## A hunt through films that contain aluminium for a target ionisation energy

Among 11 films that contain aluminium, we calculate the ionisation energy of one candidate at a time with PBE0@PBE in GPAW, looking for one within 0.1 eV of 6.2 eV. These calculations start from structures that had already been relaxed with another method, PBEsol.

Previous calculations provide a starting point: the band gap of each candidate, shown here.

```
candidate        crystal structure                     film  band gap (eV)
Al2GaN3(110)                     –   9 Å, Ga at the surface           2.19
TaAlO4(001)                   C2/m                    6.2 Å           6.97
GaAlAs2(010)                Pmc2_1                   20.8 Å           2.50
Al3In2N5(001)                    –  10 Å, In at the surface           1.88
Al2GaP3(11-20)                P3m1                    5.8 Å           1.75
Al2InAsP2(100)                Imm2                    8.0 Å           2.70
AlIn2Sb3(11-20)               P3m1                    6.8 Å           1.21
AlInS3(11-20)                  R3c                   12.6 Å           2.73
GaAl3N4(100)                Pmn2_1                    4.7 Å           3.80
AlTlAsP(11-20)                P3m1                    8.2 Å           2.41
AlP(11-20)                wurtzite                    3.9 Å           3.71
```

For films that contain aluminium, earlier results show that band gap and ionisation energy tend to rise together: a larger band gap mostly means a higher ionisation energy. We use this to pick the next candidate. The search begins with Al2GaN3(110), giving 5.8 eV. Since the value falls short, we look for a larger band gap and choose Al2InAsP2(100), with 2.70 eV. Its result is 6.2 eV. That settles it: this crystal is the one we were after.